Finding the share of Nb replaced by Ti that gives LiNb (CsCl type) a target mean nearest-neighbour distance

This search asks which share of Nb replaced by Ti gives LiNb (CsCl type) a mean nearest-neighbour distance of 2.6877 Å, within 0.0020 Å. The calculations are done with PBEsol in the unnamed plane-wave code. Runs can be done at 0, 25, 50, 75 and 100 %, but not at any setting in between or beyond.

We start at 0 % and get 2.6774 Å. The value from the first run, taken at one end of the settings, is too low. Settings on one side are all that is left to try. Next comes 50 %, giving 2.6870 Å. This lies within the tolerance, and we stop here after two runs.